# Selecting from films with (010) faces that contain selenium a crystal with a required density of states near the Fermi level

The question in this section is which of 11 films with (010) faces that contain selenium has a density of states near the Fermi level of 0.38 states/eV per atom, to within 0.02 states/eV per atom. The density of states near the Fermi level was calculated one candidate at a time with PBEsol in GPAW 26.7.0. The table below lists the mean nearest-neighbour distance of each candidate, taken from earlier calculations.

| candidate | crystal structure | film | mean nearest-neighbour distance (Å) |
|---|---|---|---|
| AuSe(010) | – | 8 Å, Au at the surface | 2.49 |
| CuSe2(010) | Pnnm | 15.3 Å | 2.40 |
| Al2GaInTe3Se(010) | Immm | 5.8 Å | 2.78 |
| Pt2Te3Se(010) | Cm | 8.0 Å | 2.55 |
| Cu2GeSe3(010) | Imm2 | 11.7 Å | 2.34 |
| Fe3Te4Se2(010) | – | 9 Å, Se at the surface | 2.43 |
| PdSe2(010) | Pa-3 | 12.5 Å | 2.46 |
| Ta2Se2O3(010) | – | 13 Å, Se at the surface | 2.11 |
| Pt2Se3S(010) | Cm | 7.4 Å | 2.38 |
| Ge3Sn3Se4O8(010) | – | 7 Å, Se at the surface | 2.02 |
| Hf3Sn3Se2O10(010) | – | 10 Å, Se at the surface | 2.11 |

Earlier results for films with (010) faces that contain selenium show that those with a larger mean nearest-neighbour distance mostly have a higher density of states near the Fermi level, and this was used to guide the choice of candidates.

For the first candidate, Ge3Sn3Se4O8(010), the density of states near the Fermi level is 0.24 states/eV per atom.

Since the result is too low, I moved to Ta2Se2O3(010), whose mean nearest-neighbour distance is larger at 2.11 Å, and this gives 0.38 states/eV per atom.

The result is within the tolerance of the target, which means this is the crystal being looked for. The search took two runs.